At what share of Hf replaced by Sn does the volume per atom of ZrHfS4 (P2/m) come to 22.1 Å³, within 0.1 Å³? This is answered by calculations with rev-vdW-DF2, carried out in CP2K 2026.2. Within this data set, results can only be looked up at 0, 25, 50, 75 and 100 %.

Starting at 0 %, the calculation gives 21.8 Å³.

The first run used a setting at one end of the available range, and its value came out too low. Only settings on one side of it remain, so the next run uses 50 %. It gives 22.5 Å³.

A linear estimate from the last two runs gives about 21 %. The next run is therefore at 25 %, the nearest available setting, and the result is 22.1 Å³.

That lies close enough to the target of 22.1 Å³, so no further runs are needed.